# Picking a crystal with a set ionisation energy from films that contain tellurium

Which of 11 films that contain tellurium has an ionisation energy of 5.613 eV, within 0.030 eV? The ionisation energy is calculated for one candidate at a time, with LDA in CP2K 2026.2. The structures used here come from an earlier relaxation with PBE. Earlier calculations give the band gap for every candidate, as shown in the table.

```
candidate          crystal structure    film  band gap (eV)
Zn5Te2Se2S(11-20)                R3m   8.3 Å            1.7
MgTe(10-10)                 wurtzite  12.0 Å            2.2
Sc2GeTe3Se(100)                 Imm2  14.5 Å            0.5
Ge5Te3SeS(010)                    Cm   8.2 Å            0.9
Ge2Sb2Te5(010)                    Cm   6.1 Å            0.7
Bi4AsTe4I(010)                  C2/m   8.7 Å            0.3
MgZnTe2(110)                  Pmc2_1   7.8 Å            2.0
Cd2SnTe3(100)                 I4/mmm   4.4 Å            1.0
P2Te3(010)                      Pnma   3.8 Å            1.1
Zn3Cd2TeSe4(100)                Imm2   8.5 Å            1.3
Cd3TeSeS(010)                     Cm   8.8 Å            1.4
```

Earlier results indicate that, for films that contain tellurium, the ionisation energy is mostly higher where the band gap is larger. The choice of candidates follows this pattern.

We start with P2Te3(010), which gives 5.167 eV.

The result lies below the target. The next candidate therefore has a larger band gap: Zn5Te2Se2S(11-20), at 1.7 eV, which gives 5.605 eV.

That matches the target of 5.613 eV, so this is the crystal that was sought.